**Locating a prescribed elastic constant C13 within crystals that contain antimony**

Target: an elastic constant C13 of 28.50 GPa, within 2.00 GPa. Candidates: 15 crystals that contain antimony. Method: PET-MAD-S 1.6 in UPET 0.3.1, one candidate per run.

From earlier calculations, the formation energy is known for each candidate. The values are:

| candidate | structure | formation energy (eV/atom) |
|---|---|---|
| Ga2SbAsN2 | P3m1 | 0.23 |
| ZnSiSbP | R3m | 0.08 |
| BaSn2Sb2 | P-3m1 | -0.43 |
| Ba4BiSb | I4mm | -1.08 |
| Ga6SbAs3N2 | P3m1 | -0.11 |
| Pt4Bi7Sb | R3 | -0.30 |
| MgCuSb | P6_3/mmc | -0.15 |
| NaIn3Sb2Te2 | P-4m2 | -0.49 |
| CdAg4Sb2 | R-3m | 0.07 |
| LiIn3Sb2Te2 | P-4m2 | -0.51 |
| Al3GaSb2As2 | P3m1 | -0.36 |
| Cu4SbAs | P4mm | 0.04 |
| Li5Sb | R32 | -0.37 |
| Al3Ga3Sb5As | P3m1 | -0.27 |
| AlGa3Sb4 | P-4m2 | -0.24 |

For crystals that contain antimony, earlier results link a higher formation energy to a higher elastic constant C13 in most cases. Candidates are chosen with this in mind.

1. Run 1: LiIn3Sb2Te2, with an elastic constant C13 of 24.59 GPa.
2. This is too low, so the next candidate has a higher formation energy: NaIn3Sb2Te2, with -0.49 eV/atom. It gives 24.08 GPa.
3. With NaIn3Sb2Te2, the value moved away from the target instead of toward it. The formation energy is only a rough guide. The search proceeds. Since the value is below the target, the search moves to a higher formation energy. Li5Sb, at -0.37 eV/atom, yields 11.77 GPa.
4. Contrary to the rule of thumb, Li5Sb lies further from the target. Factors other than the formation energy play a part. The search goes on. Since the value is below the target, the search moves to a higher formation energy. Ga6SbAs3N2, at -0.11 eV/atom, yields 43.34 GPa.
5. By a linear estimate, the target corresponds to a formation energy of about -0.23 eV/atom. Among the remaining crystals, AlGa3Sb4 at -0.24 eV/atom is closest. It gives 37.22 GPa.
6. Since the value is above the target, the search moves to a lower formation energy. Al3GaSb2As2, at -0.36 eV/atom, yields 28.58 GPa.

This crystal is the one sought, and the search stops after six runs.